## Finding the biaxial strain in the (111) plane at which WO3 (ReO3 type) reaches a target density

Target: a density of 6.960 g/cm³ ± 0.010 g/cm³ for WO3 (ReO3 type). Runs with r2SCAN in the unnamed code vary the biaxial strain in the (111) plane until the target is met. Runs are possible only at 0, +1.2, +2.4 and +3.6 %.

We start at 0 % and get 7.036 g/cm³. The value so far is too high. Since stretching a crystal usually lowers its density, the next run uses +1.2 %. It gives 6.966 g/cm³. That is within the tolerance. The search ends after two runs.